The target is a work function of 4.545 eV, with a tolerance of 0.050 eV, among 14 films that contain germanium. Each candidate is calculated in turn with PBEsol in the unnamed code. Listed below is the mean nearest-neighbour distance of the candidates, as found in earlier calculations.

| candidate | crystal structure | film | mean nearest-neighbour distance (Å) |
|---|---|---|---|
| Hf2Ge3Pb(100) | – | 8 Å, Pb at the surface | 2.73 |
| CoIrSiGe(001) | P2_1 | 14.1 Å | 2.35 |
| MoSiGe(110) | I4mm | 6.9 Å | 2.56 |
| Th3Sc2Ge10(001) | – | 10 Å, Sc at the surface | 2.69 |
| Ni4PdSi2Ge(100) | – | 9 Å, Pd at the surface | 2.30 |
| Th2SiGe(010) | Pmc2_1 | 5.9 Å | 2.79 |
| VMo4Si2Ge(101) | I4/mcm | 10.8 Å | 2.51 |
| MoGeO2(11-20) | R-3m | 8.4 Å | 2.05 |
| Ni8PtSi2Ge(010) | – | 10 Å, Pt at the surface | 2.31 |
| VGe2(11-20) | P6_222 | 4.0 Å | 2.47 |
| W2MoSiGe5(001) | C2 | 6.7 Å | 2.56 |
| BaPdSiGe2(100) | I4mm | 4.5 Å | 2.63 |
| Li4MgHg2Ge(11-20) | R3m | 4.6 Å | 2.71 |
| TiPtGe(110) | half-Heusler | 6.3 Å | 2.51 |

The choice of candidates follows a pattern seen in earlier results for films that contain germanium: a larger mean nearest-neighbour distance mostly comes with a smaller work function.

Starting with Ni8PtSi2Ge(010), the calculation gives 4.996 eV.

Since the value is above the target, a candidate with a larger mean nearest-neighbour distance is chosen: VGe2(11-20), at 2.47 Å. Its result is 4.549 eV.

The search ends here, since this crystal meets the target of 4.545 eV.